**Finding the biaxial strain in the (0001) plane that gives Al2O3 (R-3c) the wanted static permittivity**

We're searching for the biaxial strain in the (0001) plane that gives Al2O3 (R-3c) a static permittivity of 11.8, plus or minus 0.1, by running PBE in VASP 6.6.1 at several settings. The set of possible runs is limited to -2, -1, 0, +1 and +2 %.

Our first setting is 0 %, and it gives 10.8.

That's too low, but one run doesn't tell us which way to go, so we try -2 % next. It gives 10.0.

If we draw a straight line through the last two runs, it reaches the target at about +2.5 %. The nearest setting we can use is +2 %, and that gives 11.8.

This is close enough to the target of 11.8, and we can stop.

For reference, here is every run in the order it was made.

| strain (%) | static relative permittivity |
|---|---|
| 0 | 10.8 |
| -2 | 10.0 |
| 2 | 11.8 |